The aim is to identify, among 11 crystals of three elements, a crystal with a minimum direct gap within 0.1 eV of 4.0 eV. The minimum direct gap is obtained with SCAN0 in VASP 6.6.1 for a single candidate at a time. These calculations start from structures that had been relaxed with HSE06. The candidates, together with their known mean atomic mass, are as follows:

```
candidate         mean atomic mass (u)
AgGaS2 (I-42d)                      60
Ag2GeS3 (Cmc2_1)                    64
MgZn3Se4 (Cm)                       67
ZrSnS4 (P-4m2)                      56
LuYN2 (P-3m1)                       73
GaCuS2 (I-42d)                      49
BaNiO2 (Cmcm)                       57
Zn3HgSe4 (Cm)                       89
NiPbO2 (Cmcm)                       74
KGaS2 (I-42d)                       43
NaGaS2 (I-42d)                      39
```

For crystals of three elements, previous results indicate that the minimum direct gap is mostly smaller where the mean atomic mass is higher. The choice of the next candidate is based on this trend.

The first calculation concerns NiPbO2, and the result is 3.7 eV. Since the value is too low, MgZn3Se4 is calculated next, its mean atomic mass (67 u) being lower. The result is 3.5 eV. For MgZn3Se4, the value departs from the target rather than approaching it, which shows that the mean atomic mass is not all that matters. The search goes on. As the result falls short of the target, the next candidate should have a lower mean atomic mass. BaNiO2, with 57 u, gives 4.0 eV. Since this result is within the tolerance, the crystal in question is the one looked for.